We want the strain along [0001] under uniaxial stress at which Sn3Te2S (P-3m1) has a volume per atom of 30.115 Å³, to within 0.010 Å³. The runs use SevenNet-0 in SevenNet 0.13.0. The available settings are -2, -1, 0, +1 and +2 %. There are no runs at any other setting.

At 0 %, the result is 30.007 Å³. The value so far is too low. Since stretching a crystal usually gives it more volume, the next setting to try is +2 %, on the side that this points to. It gives 30.111 Å³. That meets the target of 30.115 Å³ within the tolerance, which ends the search.